## Target volume per atom of TaW3C2N2 (Pmm2) and the biaxial strain in the (001) plane that yields it

For TaW3C2N2 (Pmm2), we vary the biaxial strain in the (001) plane until the volume per atom matches 10.20 Å³ within 0.02 Å³. All runs use PBEsol in VASP 6.6.1. The available settings are limited to -1, 0, +1 and +2 %.

A first run at 0 % gives a value of 10.33 Å³. So far the result is too high. From physics, stretching a crystal usually gives it more volume. This points to -1 %, and the run gives 10.19 Å³. This satisfies the tolerance, and the search concludes. Interpolating between the runs, we estimate that exactly 10.20 Å³ is reached at about -0.93 %.